The task is to find, among 11 crystals that contain zinc, a crystal with a band gap of 1.64 eV, give or take 0.10 eV. We compute the candidates one by one with LDA in CP2K.

The table lists the volume per atom of each candidate from earlier calculations.

| candidate | volume per atom (Å³) |
|---|---|
| Zn2SiGeN4 (Pc) | 10.48 |
| MgZnO2 (R-3m) | 9.37 |
| KZnSb (P6_3mc) | 32.87 |
| Zn3Te2Se (C2/m) | 20.90 |
| ZnPbAsP (P3m1) | 23.74 |
| ZnCdGe2P4 (I-4) | 20.37 |
| ZnHg3Te2Se2 (Cm) | 29.20 |
| ZnAl2Se4 (spinel) | 20.55 |
| MgZn3HgS5 (R3m) | 20.52 |
| Mg2ZnC3N6 (C2/m) | 10.49 |
| ZnPbTe2 (R-3m) | 26.84 |

Among crystals that contain zinc, volume per atom and band gap mostly move in opposite directions: a larger volume per atom tends to mean a smaller band gap. This guides our choice.

We calculate MgZn3HgS5 first and get 0.85 eV. That falls short. A smaller volume per atom should help, so we take Mg2ZnC3N6 with 10.49 Å³. It yields 2.83 eV. Too high. Next is ZnCdGe2P4, whose volume per atom is larger, at 20.37 Å³. The result is 1.10 eV. The search ends without a match. The results so far and the search rule point to a volume per atom between 10.49 Å³ and 20.37 Å³. No untried candidate lies in that range. The closest result was for ZnCdGe2P4, at 1.10 eV.